We need the pressure that brings the change in volume per atom of Sc2TaNbO8 (Pnc2) to −3.461 %, within 0.200 %. Runs are made with PBEsol in VASP. We can run at 4, 8, 12 and 16 GPa and at no other setting.

First run, at 4 GPa: −1.825 %. The first run used a setting at the end of the range. Its result was too high. Only settings on one side remain. The next run uses 8 GPa. It gives −3.496 %. The target was −3.461 %. This result is within the tolerance, so the search stops.